**What strain along [0001] under uniaxial stress gives AlGa2InO6 (R3) the minimum direct gap we are after**

The question was at which strain along [0001] under uniaxial stress the minimum direct gap of AlGa2InO6 (R3) reaches 2.485 eV, to within 0.010 eV. I've tried to answer it with PBE calculations in Quantum ESPRESSO. I should mention that I'm limited to -2, -1, 0, +1 and +2 %, and runs at any other setting aren't possible.

At 0 %, the starting point, the result was 2.536 eV. Since the result is above the target and one run says nothing about the direction, I ran a second calculation at −1 %, which came to 2.587 eV. Going by a straight line through the two most recent runs, the target should lie near +1.0 %. I used the nearest available setting, +1 %, which gave 2.481 eV. That falls within the tolerance, so no further runs were needed.